# Adjusting biaxial strain in the (001) plane to reach a set density in BaTiO3 (cubic perovskite)

This search looked for the biaxial strain in the (001) plane that brought the density of BaTiO3 (cubic perovskite) to 6.098 g/cm³, with a tolerance of 0.020 g/cm³, using PBE in CP2K 2026.2. The set of settings at which runs could be made was restricted to -4.5, -3, -1.5 and 0 %.

At -4.5 %, the first run gave 6.202 g/cm³. The run left the value too high. As stretching a crystal usually lowers its density, the setting was moved to -1.5 %, and the result was 5.981 g/cm³. From the last two runs, a linear estimate placed the target near -3.1 %. The nearest available setting, -3 %, gave 6.092 g/cm³. The result lay close enough to the target of 6.098 g/cm³, so the search stopped here.

The table below lists every run described above, in the order in which it was carried out.

| strain (%) | density (g/cm³) |
|---|---|
| -4.5 | 6.202 |
| -1.5 | 5.981 |
| -3 | 6.092 |